Calculations with PET-MAD-S 1.6 in UPET 0.3.1 are used to find out which pressure brings the mean nearest-neighbour distance of TiBiO3 (cubic perovskite) to 2.1163 Å, to within 0.0010 Å. It should be kept in mind that runs are possible only at 0, 2, 4 and 6 GPa.

The value at 0 GPa, the first setting tried, is 2.1236 Å. Because pressure usually brings the atoms closer together, and the value at this point is too high, it makes sense to move to 4 GPa. This run gave 2.1098 Å. Drawing a straight line through the last two results puts the target at about 2.1 GPa. The closest available setting is 2 GPa, and there the value is 2.1166 Å. Since this lies within the tolerance, no further runs are needed.